This section searches for the biaxial strain in the (111) plane that gives SiC (zinc blende) a strain normal to the plane of 0.757 %, with a tolerance of 0.070 %. All runs use PET-OMAD-S, as implemented in UPET. The available settings are limited to -3, -1.5, +1.5 and +3 %.

We start at -1.5 %, which gives 0.394 %.

Given that a crystal that is stretched in a plane usually gets thinner across it and that the present value is too low, the next run uses -3 %. Its result is 0.801 %.

The result lies within the tolerance, so the search stops here.